# The minimum direct gap of Ga2TeSe (P6_3mc) as the number of layers is varied

The aim was a minimum direct gap of 1.054 eV for Ga2TeSe (P6_3mc), within 0.050 eV, by varying the number of layers. Calculations used r2SCAN+D3(BJ) in VASP 6.6.1. Only 1, 2, 3 and 4 layers are available as settings for the runs.

The run at 2 layers gives 1.360 eV. This is too high. To find the direction, we made a second run at 1 layer, which gives 1.724 eV. The value moved away from the target. The next run, at 3 layers on the other side, gives 1.028 eV. The search stops here, since the result matches 1.054 eV within the tolerance.